GaAlN2 (P-4m2): steering its density with the pressure

At which pressure does the density of GaAlN2 (P-4m2) reach 5.01 g/cm³, to within 0.02 g/cm³? Calculations with PET-OMAD-S in UPET answer the question. The available runs cover 0, 4, 8, 12 and 16 GPa and nothing in between.

A first run at 8 GPa returns 4.93 g/cm³.

So far the result is too low, and pressure raises the density. That points the search toward 12 GPa, where the value becomes 5.01 g/cm³. The value meets the target of 5.01 g/cm³ within the tolerance. The search is complete after two runs.